**Which of the crystals that contain cobalt reaches a wanted density of states near the Fermi level**

I look among 9 crystals that contain cobalt for one with a density of states near the Fermi level of 0.16 states/eV per atom within 0.04 states/eV per atom, calculating each candidate in turn with PBE in CP2K 2026.2. All structures come from an earlier relaxation with PBEsol. For all candidates, the mean atomic mass is known in advance:

| candidate | structure | mean atomic mass (u) |
|---|---|---|
| CoNi2Si6 | I4/mmm | 38.3 |
| CoPtSi2 | P2_1 | 77.5 |
| Y3Hf3CoHg2 | Amm2 | 140.3 |
| CoMoGe2 | P2_1 | 75.0 |
| AlCoCu | Fmmm | 49.8 |
| FeCoNi | Imm2 | 57.8 |
| CoNiIrSi6 | Imm2 | 53.2 |
| AlCoNiIr | Pmmm | 84.2 |
| Co2RuSi6 | P-3m1 | 43.0 |

Earlier results for crystals that contain cobalt show that those with a higher mean atomic mass mostly have a higher density of states near the Fermi level. I used this to choose among the candidates. My first calculation is for CoMoGe2 and gives 0.86 states/eV per atom. That is too high, so I take a crystal with a lower mean atomic mass next: CoNi2Si6, with 38.3 u. It gives 0.16 states/eV per atom. This crystal meets the target of 0.16 states/eV per atom, which ends the search.